Screening films that contain palladium for a target maximum atomic spin moment

Among 8 films that contain palladium, the workflow seeks one with a maximum atomic spin moment within 0.10 μB of 3.96 μB, calculating the maximum atomic spin moment with r2SCAN in VASP 6.6.1 for one candidate at a time. Geometries were relaxed with PBEsol in a preceding step.

Each candidate's density of states near the Fermi level, as obtained in earlier calculations, is given here.

| candidate | crystal structure | film | DOS within 0.2 eV of the Fermi level (states/eV per atom) |
|---|---|---|---|
| CoPd(100) | Pmmn | 5.3 Å | 0.760 |
| NiPd(001) | C2/m | 13.0 Å | 0.978 |
| Ni2Pd(100) | Immm | 6.5 Å | 1.134 |
| Co3Pd2Ir(100) | – | 8 Å, Ir at the surface | 0.830 |
| Mn2CoPd(110) | P4/mmm | 8.3 Å | 0.414 |
| CrCo2Pd3O6(010) | C2/m | 12.8 Å | 0.248 |
| FePd3(111) | Cu3Au type | 4.4 Å | 0.906 |
| Co3Pd(100) | Imm2 | 6.4 Å | 0.850 |

Among films that contain palladium, earlier results show that a higher density of states near the Fermi level mostly goes with a smaller maximum atomic spin moment. This guides the choice of candidates.

Run 1: Ni2Pd(100), giving 0.98 μB. Since the value is too low, the next candidate is Mn2CoPd(110), whose density of states near the Fermi level is lower (0.414 states/eV per atom). Result: 3.98 μB. This is the crystal being looked for. The search ends after two runs.